To determine which of 10 crystals that contain antimony has a mean nearest-neighbour distance of 2.131 Å (tolerance 0.030 Å), successive PET-MAD-S 1.6 calculations were performed in UPET, one candidate at a time. For each candidate the mean atomic mass is already available, and the values are listed below.

```
candidate          mean atomic mass (u)
Al4Sb3P (P-4m2)                      63
Ba2ZnSb2 (Ibam)                     117
Ga2In2Sb2AsP (Cm)                    90
Al2Ga2Sb3As (R3m)                    79
Ga2SbN (Cm)                          69
LiPd2Sb (Heusler)                    85
Ga4SbAs3 (Amm2)                      78
B3SbAsP (P3m1)                       43
Ga4B2Sb3N3 (Cm)                      59
In2SbN (P4/mmm)                      91
```

For crystals that contain antimony, previous calculations indicate that those with a higher mean atomic mass mostly also have a larger mean nearest-neighbour distance, and the next candidate was chosen on this basis.

The initial candidate was Ga2In2Sb2AsP, whose mean nearest-neighbour distance came out at 2.544 Å. To lower the value, a candidate with a lower mean atomic mass was selected. Ga2SbN, with 69 u, gave 2.151 Å. As the value lies within the tolerance, this is the crystal sought, found after two runs.